Target: a volume per atom of 10.73 Å³ for Mg3BN3 (P4/mmm), with a tolerance of 0.01 Å³. We vary the strain along [001] under uniaxial stress and calculate each case with HSE06 in VASP 6.6.1. The settings we can actually compute are 0, +0.5, +1 and +1.5 %, and no others.

At 0 % the result is 10.63 Å³. So far the result is too low. The physics helps here: stretching a crystal usually gives it more volume. Following that, we run +1 % and obtain 10.70 Å³. From the last two runs, a straight line gives about +1.43 %. Closest available is +1.5 %, which gives 10.73 Å³. That lands within the tolerance around the target 10.73 Å³, and we stop.